We want to find the strain along [11-20] under uniaxial stress at which BeO (wurtzite) has a volume per atom of 6.998 Å³, within 0.006 Å³. To find it, we use calculations with PBE, carried out in SIESTA 5.4.2. Calculations are available only at the following settings: 0, +1, +2 and +3 %.

The first run, at +3 %, gives 7.083 Å³. The value so far is too high. Since stretching a crystal usually gives it more volume, the next setting should lie on the side this indicates, so we try +2 %. It gives 7.032 Å³. From a straight line through the two most recent results, the target lies at about +1.3 %. So the next run is at +1 %, the nearest available setting. It gives 7.000 Å³. This lies close enough to the target, and we stop here.

All the runs discussed so far appear in the table below, listed in the order they were done.

```
strain (%)	volume per atom (Å³)
3	7.083
2	7.032
1	7.000
```